For SiGe5Sn4 (Imm2), the strain along [010] under uniaxial stress is varied until the calculated mean nearest-neighbour distance equals 2.6203 Å within 0.0010 Å. All runs use PBE in CP2K. Calculations are available only at the following settings: -1.5, 0, +1.5 and +3 %.

The first run, at +3 %, gives 2.6264 Å.

The value so far is too high. Since stretching a crystal usually moves its atoms apart, the next run uses +1.5 %, which gives 2.6203 Å. This satisfies the tolerance, and the search is concluded.